For Ga4In4Se5S3 (Pm), the share of Ga replaced by Al was sought at which the lattice parameter a equalled 6.556 Å to within 0.002 Å. The runs used LDA in SIESTA. Runs were possible only at the following settings: 0, 25, 50, 75 and 100 %.

The first run, at 75 %, gave 6.566 Å. Being too high, the first result alone did not indicate which way to move. A second run at 50 % gave 6.570 Å. The previous step moved away from the target, so the search turned to 100 %, on the other side. This gave 6.556 Å. With the result within the tolerance around the target of 6.556 Å, the search was complete after three runs.

For reference, the runs described above are listed below in the order in which they were made.

```
share replaced (%)  a (Å)
75                  6.566
50                  6.570
100                 6.556
```